### Crystals of space group P-4m2 that contain tin screened by linear thermal expansion coefficient at 300 K

Among 8 crystals of space group P-4m2 that contain tin, a crystal with a linear thermal expansion coefficient at 300 K of 5.11 ×10⁻⁶/K, within 0.09 ×10⁻⁶/K, was sought. Candidates were calculated one after another with PBEsol in VASP.

Before the search, the formation energy of each candidate was known from earlier calculations. The values were these.

```
candidate   formation energy (eV/atom)
Mg2Cu2SnSb                     -0.2497
GeSnPb2                         0.2498
Ge2SnPb                         0.1634
Si2GeSn                         0.1104
SiGe2Sn                         0.0649
SiSnC2                          0.3383
Ge3Sn                           0.0414
Si5Sn3                          0.1390
```

In earlier results for crystals of space group P-4m2 that contain tin, those with a higher formation energy had mostly shown a smaller linear thermal expansion coefficient at 300 K. The candidates were selected on this basis.

The first candidate was Si5Sn3, with a linear thermal expansion coefficient at 300 K of 3.98 ×10⁻⁶/K. The value lay below the target. Si2GeSn, with a lower formation energy of 0.1104 eV/atom, was calculated next and gave 4.20 ×10⁻⁶/K. The result fell short of the target, and SiGe2Sn, whose formation energy was 0.0649 eV/atom, was chosen for its lower formation energy. It gave 5.12 ×10⁻⁶/K. This crystal met the tolerance, and the search stopped after three runs.